# A search through films with (110) faces that contain nitrogen for a given electron affinity

This search covers 9 films with (110) faces that contain nitrogen. The goal is an electron affinity of 3.43 eV, within 0.09 eV. Candidates are calculated one at a time with PBE in SIESTA.

Previous calculations provide the band gap for all candidates. They are listed in the following table.

| candidate | crystal structure | film | band gap (eV) |
|---|---|---|---|
| Al2Ga2PN3(110) | Fmm2 | 9.5 Å | 0.93 |
| ScAlN2(110) | P4/mmm | 6.5 Å | 1.25 |
| NaLiSi4N6(110) | – | 9 Å, Na at the surface | 3.31 |
| InN(110) | zinc blende | 14.1 Å | 0.35 |
| YSc2AlIn2N6(110) | – | 10 Å, Al at the surface | 0.52 |
| YSc2GaIn2N6(110) | – | 10 Å, Ga at the surface | 0.44 |
| LaTaN2F2(110) | Cmc2_1 | 7.5 Å | 2.76 |
| YScInN3(110) | I4mm | 9.5 Å | 0.73 |
| LaYSc2In2N6(110) | – | 10 Å, La at the surface | 0.50 |

For films with (110) faces that contain nitrogen, earlier results link two properties. A larger band gap mostly comes with a smaller electron affinity. We pick candidates with this in mind.

The first candidate is YSc2AlIn2N6(110). Its electron affinity comes out as 3.81 eV. The result is above the target. The next candidate should have a larger band gap. We take Al2Ga2PN3(110), whose band gap is 0.93 eV. It gives 3.44 eV. The tolerance is met. We have found the crystal we were looking for.